**Finding a crystal with a chosen maximum zone-centre phonon frequency without LO shift among crystals that contain mercury**

The search covers 12 crystals that contain mercury. Its aim is a maximum zone-centre phonon frequency without LO shift of 346 cm⁻¹, within 7 cm⁻¹. Each step is one calculation with PBEsol in VASP. Earlier calculations give the mean nearest-neighbour distance of each candidate. The table lists these values.

```
candidate,mean nearest-neighbour distance (Å)
Hg2SeS (R3m),2.5751
CdHgS2 (R3m),2.5338
MgHg4S5 (I-4m2),2.5187
Zn3Hg2Te5 (I-4m2),2.6897
Ni2HgGe (Heusler),2.6185
Hg2SeS (Cm),2.5799
TiHgPd2 (Heusler),2.7508
Mg5Hg3SeS7 (P3m1),2.4760
MgCdHgTe3 (Imm2),2.8002
ZnCdHgS3 (Imm2),2.4346
MgHgBi (P4/nmm),3.0050
HgPbTe2 (P4/mmm),3.1095
```

This search draws on earlier results for crystals that contain mercury. In those, the maximum zone-centre phonon frequency without LO shift was mostly lower when the mean nearest-neighbour distance was larger. The next candidate is chosen accordingly.

1. Candidate one is Hg2SeS (R3m). The calculated value is 244 cm⁻¹.
2. The value is too low. The search moves to a smaller mean nearest-neighbour distance. For Mg5Hg3SeS7, with 2.4760 Å, the result is 388 cm⁻¹.
3. If the last two results are joined by a straight line, the target corresponds to a mean nearest-neighbour distance of roughly 2.5049 Å. Among those not yet calculated, MgHg4S5 (2.5187 Å) is nearest, and the result is 344 cm⁻¹.

This is the crystal sought. The search stops after three runs.